Searching crystals that contain magnesium for a target maximum zone-centre phonon frequency without LO shift

This protocol describes a search through 9 crystals that contain magnesium for a maximum zone-centre phonon frequency without LO shift of 204.0 cm⁻¹, within 20.0 cm⁻¹. The candidates are calculated one by one with the unnamed plane-wave code at the r2SCAN level. We begin from values obtained in earlier calculations. The mean nearest-neighbour distance of each candidate is shown below.

| candidate | structure | mean nearest-neighbour distance (Å) |
|---|---|---|
| MgZrN2 | R-3m | 2.24 |
| MgO | rock salt | 2.10 |
| CaMgGeSe3 | P-6 | 2.68 |
| MgZn3O4 | C2/m | 2.11 |
| MgZnTe2 | Pmc2_1 | 2.69 |
| MgCd | CsCl type | 3.01 |
| MgSiO3 | Cmcm | 1.84 |
| Mg2SeS | R3m | 2.48 |
| MgSe | NiAs type | 2.74 |

Previous results for crystals that contain magnesium suggest a rule we can use here: a larger mean nearest-neighbour distance mostly comes with a lower maximum zone-centre phonon frequency without LO shift. We pick candidates accordingly.

1. Run 1: MgZnTe2, which gives 260.0 cm⁻¹.
2. That is too high, so a crystal with a larger mean nearest-neighbour distance is next: MgSe, with a mean nearest-neighbour distance of 2.74 Å. It gives 374.1 cm⁻¹.
3. Against expectation, the value for MgSe moved away from the target. We keep in mind that the mean nearest-neighbour distance is only a rough guide and carry on. We are above the target and go to a larger mean nearest-neighbour distance: the calculation for MgCd, with a mean nearest-neighbour distance of 3.01 Å, yields 186.3 cm⁻¹.

That meets the target of 204.0 cm⁻¹, so the search stops with this crystal.